## Mean nearest-neighbour distance of TiN (rock salt) as a function of pressure: locating a target value

The question addressed here is which pressure gives TiN (rock salt) a mean nearest-neighbour distance of 2.106 Å, to within 0.001 Å. Runs are carried out with PBEsol in GPAW 26.7.0. The available runs are restricted to 0, 3, 6, 9 and 12 GPa.

Starting at 3 GPa yields 2.098 Å. It is known that pressure usually brings the atoms closer together. With the present value too low, the search therefore moves to 0 GPa, which returns 2.105 Å. With this the target of 2.106 Å is met to within tolerance, and no further runs are needed.